**Finding the crystal among crystals that contain aluminium with the wanted minimum direct gap**

Which of these 9 crystals that contain aluminium has a minimum direct gap of 4.99 eV, within 0.20 eV? We calculate the minimum direct gap one candidate at a time with HSE06 in VASP. Before these calculations, we relaxed all structures with PBEsol.

The table gives the known mean atomic mass of each candidate.

| candidate | structure | mean atomic mass (u) |
|---|---|---|
| AlIn2BN4 | Pm | 40.4 |
| Al4GaInN6 | Cm | 31.4 |
| Al5Sb3As2 | I-4m2 | 65.0 |
| NaAlO2 | R-3m | 20.5 |
| Al2O3 | R-3c | 20.4 |
| BaAlGeH | P3m1 | 59.5 |
| TiAl2PbO6 | P4/mmm | 40.5 |
| ScAl2N3 | I-4m2 | 23.5 |
| LuScAl2O6 | P-6m2 | 37.0 |

Previous calculations on crystals that contain aluminium show a pattern: where the mean atomic mass is higher, the minimum direct gap is mostly smaller. This steers our choice.

First up is ScAl2N3, with a minimum direct gap of 3.69 eV. To bring the value up to the target, we chose a crystal with a lower mean atomic mass, namely Al2O3 at 20.4 u. The result is 7.96 eV. A linear estimate from the last two results points to a mean atomic mass near 22.6 u. The nearest remaining candidate is NaAlO2 (20.5 u), which gives 6.78 eV. We are stopping the search at this point. Based on what we have computed and on the rule we followed, the wanted mean atomic mass lies somewhere between 20.5 u and 23.5 u. None of the candidates still untried sits in that interval. For the record, ScAl2N3's value of 3.69 eV was the closest we got.